Our task is to find the biaxial strain in the (001) plane that brings the volume per atom of HfN (zinc blende) to 14.079 Å³, within 0.030 Å³. Each trial is a calculation with PBEsol, run in Quantum ESPRESSO. Only a fixed set of settings can be run: -2.4, -1.2, 0, +1.2 and +2.4 %.

At 0 %, the starting point, the value comes out as 14.409 Å³. Here the result is too high. Since stretching a crystal usually gives it more volume, we can tell where to look rather than guess. The next run uses −2.4 %, and it yields 14.063 Å³. This is within the tolerance of the target, so the search ends after two runs.